Which share of I replaced by Cl brings CuI (zinc blende) to the target maximum zone-centre vibration frequency?

This part looks for the share of I replaced by Cl that gives CuI (zinc blende) a maximum zone-centre vibration frequency of 245 cm⁻¹, within 4 cm⁻¹. All runs use PBEsol in VASP 6.6.1. Calculations are only available at the following settings: 0, 25, 50, 75 and 100 %.

We start at 50 %, which gives 212 cm⁻¹. The value is too low. With a single run we cannot yet tell the direction, so the next run is at 25 %, which gives 195 cm⁻¹. The linear estimate from the last two runs is about 99 %. The nearest setting we can use is 100 %, and it gives 255 cm⁻¹. The target lies between the results at 50 % and 100 %, so we try 75 %, which lies between them. It gives 233 cm⁻¹. This one does not resolve. The target, 245 cm⁻¹, falls between the results for the neighbouring settings 75 % and 100 %, and both are outside the tolerance. 100 % is the closer of the two, giving 255 cm⁻¹. A straight-line estimate places the target at about 89 %.